## Adjusting the biaxial strain in its plane to set the minimum direct gap of In2SeS (single layer)

This section asks which biaxial strain in its plane gives In2SeS (single layer) a minimum direct gap of 1.457 eV, within 0.010 eV. Each run is an optB88-vdW calculation in SIESTA. All calculations start from structures that had already been relaxed with PBE. The calculations are limited to a fixed set of settings, namely 0, +0.5, +1 and +1.5 %.

Our first run is at 0 % and gives 1.619 eV.

With the first run already at an end of the range and its value too high, there was just one direction left to go. Moving that way to +0.5 % gave 1.544 eV.

A straight line through the last two runs reaches the target at about +1.08 %. The nearest available setting is +1 %, which gives 1.462 eV.

With the result inside the tolerance around the target of 1.457 eV, the search is complete.